For InBN2 (P-4m2), we want a band gap of 1.924 eV (within 0.009 eV) and ask which biaxial strain in the (110) plane gives it. Calculations with HSE06@PBE in GPAW were used to find out. The geometries were relaxed first, using PBEsol, and then kept fixed for these calculations. Our choice was restricted to the settings we could actually run, which were -1, -0.5, 0, +0.5 and +1 %.

The run at 0 % comes out at 2.001 eV. Since this is too high and we do not yet know which way the value changes, we also ran +1 %, which gives 1.855 eV. A linear estimate based on the last two runs gives about +0.53 %. We ran +0.5 %, as close to that as possible, and obtained 1.928 eV. That is within the tolerance, so the search stops here.

For reference, the following table collects every run described above in the order they were done.

```
strain (%)  band gap (eV)
0                   2.001
1                   1.855
0.5                 1.928
```